# ZrHf3O8 (Cmmm): adjusting pressure to reach a wanted minimum direct gap

For ZrHf3O8 (Cmmm), we look for the pressure that brings the minimum direct gap to 4.054 eV, allowing a tolerance of 0.008 eV. Each run is a calculation with r2SCAN in VASP. It is worth stating the constraint explicitly: the only settings available for runs are 0, 5, 10 and 15 GPa.

At 10 GPa, the starting point, the result is 4.109 eV. We are too high, but one run does not show which direction lowers the value. A second run at 15 GPa gives 4.157 eV. If we draw a straight line through the last two points, it meets the target near 4.3 GPa. We take 5 GPa, the closest setting we have, and obtain 4.056 eV. The result is close enough to the target of 4.054 eV, and no further runs are needed.